Which of the crystals that contain aluminium has the wanted minimum direct gap

The target was a minimum direct gap of 1.93 eV, within 0.10 eV. The candidates were 16 crystals that contain aluminium. I calculated one at a time, with PBE0@PBE in GPAW 26.7.0. The structures were relaxed with PBE before these calculations. For guidance I used the mean atomic mass, which is known for all of them:

| candidate | mean atomic mass (u) |
|---|---|
| AlGa2N3 (Cm) | 35 |
| AlInO3 (R32) | 38 |
| YAlGa4N6 (Cm) | 40 |
| Al4Ga2Sb4AsP (P3m1) | 70 |
| AlGa2InO6 (R3) | 38 |
| Li2Al3AgO6 (C2/m) | 25 |
| AlGa2P3 (I-4m2) | 43 |
| MgZnAl4O8 (F-43m) | 23 |
| TaAlO4 (Cmmm) | 45 |
| Al2Ga3As5 (Imm2) | 64 |
| LiHf2AlO6 (Pmm2) | 49 |
| Ca4Al6SO12 (I-43m) | 24 |
| TaAlO4 (I-4m2) | 45 |
| AlGaInP3 (P3m1) | 51 |
| Mg2Al2GaInO8 (Pm) | 30 |
| AlGa5As3P3 (Pm) | 58 |

For crystals that contain aluminium, earlier results show a clear trend. A higher mean atomic mass usually means a smaller minimum direct gap. So I picked candidates with that in mind.

1. First up was MgZnAl4O8. The result was 6.89 eV.
2. The value was too high, so the next candidate needed a higher mean atomic mass. Al4Ga2Sb4AsP has 70 u. Its result was 1.31 eV.
3. From the last two results, a linear estimate suggests a mean atomic mass of about 65 u. So I ran Al2Ga3As5, whose mean atomic mass of 64 u is closest. That gave 1.98 eV.

This one fits, so I stopped here.